We have 14 crystals that contain copper and want the one whose Young's modulus is 85.24 GPa, within 3.00 GPa. Each candidate gets its own EAM calculation in LAMMPS, one after another. From earlier calculations we already know the mean nearest-neighbour distance of each candidate, which is listed here:

| candidate | structure | mean nearest-neighbour distance (Å) |
|---|---|---|
| NiCu6 | C2/m | 2.54 |
| Cu6AuPd | Fm-3m | 2.63 |
| Co3CuAg2 | P3m1 | 2.58 |
| Co3NiCu4 | C2 | 2.50 |
| NiCuPt | P3m1 | 2.53 |
| Co2NiCu | P-6m2 | 2.50 |
| Fe2NiCu | P3m1 | 2.53 |
| Cu2AgPt | I4/mmm | 2.64 |
| Cu3AgPt | Cm | 2.58 |
| Co2CuPt | P2/m | 2.55 |
| CoNiCuPd | Pmm2 | 2.54 |
| CoCu2Ag | Cmmm | 2.65 |
| Co2Cu2Pt | R3m | 2.54 |
| Al12CuPt3 | Im-3m | 2.77 |

For crystals that contain copper, earlier results show that the mean nearest-neighbour distance and the Young's modulus mostly move in opposite directions, with a larger mean nearest-neighbour distance going along with a lower Young's modulus, and that guides the search.

Our first pick is NiCuPt. It comes out at 139.28 GPa.

We're above the target, so we pick CoCu2Ag, whose mean nearest-neighbour distance of 2.65 Å is larger. That gives 86.33 GPa.

With that result, close to 85.24 GPa, this crystal is the one the search was looking for.